**Volume per atom of HfGa2Ag (P4/mmm) as a function of biaxial strain in the (001) plane**

For HfGa2Ag (P4/mmm), the question is which biaxial strain in the (001) plane gives a volume per atom of 17.062 Å³ within 0.050 Å³. Each run is a PBE calculation in VASP 6.6.1. The entries for this crystal cover -3, -1.5, 0, +1.5 and +3 % and no other settings.

A first calculation at 0 % yields 17.594 Å³. The last result is too high. As stretching a crystal usually gives it more volume, the next candidate is -3 %, whose run gives 17.033 Å³. This is within the tolerance of the target, and the search ends after two runs.